We search 8 crystals of the CsCl type for a longitudinal speed of sound of 6.6 km/s. The tolerance is 0.1 km/s. Candidates are calculated one after the other with vdW-DF-cx in SIESTA 5.4.2.

Known values of mean nearest-neighbour distance from earlier calculations:

| candidate | mean nearest-neighbour distance (Å) |
|---|---|
| LuAu | 3.0126 |
| VMn | 2.4637 |
| MnCo | 2.4437 |
| TaNb | 2.8449 |
| VRu | 2.5838 |
| VFe | 2.4658 |
| FeRh | 2.5797 |
| AlCo | 2.4615 |

Earlier results for crystals of the CsCl type show that a larger mean nearest-neighbour distance mostly goes with a lower longitudinal speed of sound. This guides the choice. The first candidate is VMn. Its longitudinal speed of sound comes out at 7.8 km/s. Since the value is too high, we try FeRh. Its mean nearest-neighbour distance of 2.5797 Å is larger. The result is 5.6 km/s. Since this is too low, a crystal with a smaller mean nearest-neighbour distance is taken next: VFe, with a mean nearest-neighbour distance of 2.4658 Å, which gives 6.6 km/s. This crystal is the one sought, and the search stops.